This experiment searches 13 crystals of space group Pm-3m that contain nitrogen for a lattice parameter a of 3.8522 Å, allowing 0.0500 Å either way. Each candidate is calculated separately with LAK, using VASP.

For every candidate, the mean atomic mass is known in advance:

\begin{tabular}{lr}
\hline
candidate & mean atomic mass (u) \\
\hline
GaAl3N4 & 25.84 \\
Ti4BN3 & 30.54 \\
ZrHf3N4 & 85.34 \\
Sr3BiN & 97.17 \\
Cr3GaN & 47.94 \\
Zn3SbN & 66.38 \\
Zr4BN3 & 52.22 \\
ScIn3N4 & 55.68 \\
Hf4CN3 & 96.00 \\
Hf4BN3 & 95.85 \\
Sr3SbN & 79.73 \\
TiGa3N4 & 39.13 \\
Ti4CN3 & 30.69 \\
\hline
\end{tabular}

For crystals of space group Pm-3m that contain nitrogen, earlier results suggest that the mean atomic mass and the lattice parameter a mostly rise together. Candidates with a higher mean atomic mass are therefore expected to have a larger lattice parameter a.

We start with Hf4CN3. Its lattice parameter a comes out as 4.5742 Å. The value is too high. We move to a lower mean atomic mass and take Cr3GaN (47.94 u), which gives 3.8436 Å. The deviation is within the tolerance. The crystal sought has therefore been found after two runs.